Which of 13 crystals that contain oxygen has a shear modulus of 39.30 GPa, within 3.00 GPa? The shear modulus is calculated with SevenNet-l3i5 in SevenNet, one candidate at a time.

Earlier calculations give the following volume per atom for the candidates.

```json
[
  {"candidate": "Zn3Ga2O6", "structure": "R3m", "volume per atom (Å³)": 11.6},
  {"candidate": "CaCdS2O8", "structure": "Amm2", "volume per atom (Å³)": 13.0},
  {"candidate": "AlGaCu2O4", "structure": "P312", "volume per atom (Å³)": 10.8},
  {"candidate": "ZnO", "structure": "P6_3mc", "volume per atom (Å³)": 12.4},
  {"candidate": "KLiTa2O6", "structure": "Cmmm", "volume per atom (Å³)": 12.7},
  {"candidate": "Zn3CdS3O", "structure": "Amm2", "volume per atom (Å³)": 20.3},
  {"candidate": "Y4Zr3HfO14", "structure": "R-3m", "volume per atom (Å³)": 13.5},
  {"candidate": "MoO3", "structure": "P6/mmm", "volume per atom (Å³)": 15.5},
  {"candidate": "ZnAl4SnO8", "structure": "C2/m", "volume per atom (Å³)": 10.9},
  {"candidate": "KNb2BiO6", "structure": "P4/mmm", "volume per atom (Å³)": 13.6},
  {"candidate": "Ca4Zr4S7O5", "structure": "P1", "volume per atom (Å³)": 19.7},
  {"candidate": "Lu2Sn2O7", "structure": "C2/m", "volume per atom (Å³)": 15.8},
  {"candidate": "ScInO3", "structure": "C2/m", "volume per atom (Å³)": 13.1}
]
```

Earlier results show a pattern for crystals that contain oxygen. Those with a larger volume per atom mostly have a lower shear modulus, which guides the next pick. ScInO3 is run first and yields 33.56 GPa. That is too low, so a crystal with a smaller volume per atom is next: ZnO, at 12.4 Å³. It gives 39.39 GPa. That matches the target of 39.30 GPa, so this is the crystal sought. The search ends after two runs.